# Matching a target maximum zone-centre phonon frequency without LO shift within a set of crystals of space group P-62m

Using PET-MAD-S 1.6 in UPET, we look for a crystal with a maximum zone-centre phonon frequency without LO shift of 134.35 cm⁻¹, within 20.00 cm⁻¹, among 12 crystals of space group P-62m. The candidates are calculated one by one. We start from the volume per atom of each candidate, which earlier calculations provide. The values are collected below.

```
candidate   volume per atom (Å³)
Ga2InHg3C3                 17.79
ScTa5                      19.06
NaSrSb                     31.70
V3Cu2TeS6                  16.76
Rb5AuSe3                   41.38
PbBPF10                    13.60
LuRuB                      14.03
Y3SiF5                     17.48
Rb5AgSe3                   40.84
ScIrSb                     18.96
K5AgTe3                    43.81
Rb5CuSe3                   40.07
```

To choose the next candidate, we use a trend seen in earlier results for crystals of space group P-62m: those with a larger volume per atom mostly have a lower maximum zone-centre phonon frequency without LO shift.

1. First we calculate NaSrSb and obtain 198.54 cm⁻¹.
2. That is too high, so the next candidate should have a larger volume per atom: Rb5CuSe3, with 40.07 Å³. It gives 181.81 cm⁻¹.
3. The result is above the target. We therefore pick a crystal with a larger volume per atom, Rb5AuSe3 (41.38 Å³), and get 155.32 cm⁻¹.
4. Since we are above the target, we move to a larger volume per atom and try K5AgTe3, with a volume per atom of 43.81 Å³. This gives 146.35 cm⁻¹.

We are within the tolerance now, so the search stops here with this crystal after four runs.